Which pressure gives SiC (P6_3mc) the wanted lattice parameter c

Here is how I found the pressure at which SiC (P6_3mc) has a lattice parameter c of 9.8178 Å, to within 0.0090 Å. All runs were done with Tersoff in LAMMPS. Bear in mind that the calculations can be set up at 0, 5, 10 and 15 GPa and at no other settings.

The first setting was 0 GPa, with a result of 9.9791 Å.

The value so far was too high, and since pressure usually shortens the lattice parameters, the next setting had to lie on the side that corrects this. I chose 5 GPa, which gave 9.9083 Å.

From a linear estimate based on the last two runs, the target should lie near 11.4 GPa, so I went to the nearest available setting, 10 GPa, and got 9.8435 Å.

Going on in the same direction, to 15 GPa, seemed the natural next step, since the last one had not gone far enough. The result there was 9.7975 Å.

The search ended without a match. The target of 9.8178 Å lies between the results for the neighbouring settings 10 GPa and 15 GPa, but neither comes within the tolerance. 15 GPa is the closer one, giving 9.7975 Å. Interpolating linearly between the two, the target would be reached at about 12.8 GPa.